The pressure is varied until the volume per atom of TiSiGe (P2) equals 13.925 Å³ to within 0.060 Å³. Each run is a calculation with PET-OMat-S in UPET 0.3.1. Calculations are available only at the following settings: 0, 4, 8 and 12 GPa.

The search begins at 0 GPa, where the result is 15.162 Å³.

The present value is too high. As pressure lowers the volume per atom, the appropriate next setting is 8 GPa. The calculation at this setting gives 14.288 Å³.

Fitting a straight line to the two most recent runs gives an estimate of about 11.3 GPa. The nearest setting that can be used is 12 GPa, where the result is 13.941 Å³.

As this lies within the tolerance, the search terminates here.